This search looked for the biaxial strain in the (100) plane that gave TlCu2Se2 (I4/mmm) an in-plane stress of 1.8 GPa, within 0.2 GPa. The in-plane stress was calculated with PBEsol, using VASP 6.6.1. Runs were possible only at the settings -2.4, -1.2, +1.2 and +2.4 %, so the calculations were limited to these values.

I started at -2.4 %, which gave -1.9 GPa.

At this point the value was too low. From physics, more stretching needs more tensile stress. Following this, -1.2 % was run next and gave -0.9 GPa.

A linear estimate from the last two runs put the target at about +2.0 %. The closest setting available was +2.4 %, and the run there gave 1.7 GPa.

The result was within the tolerance, and the search ended here after three runs.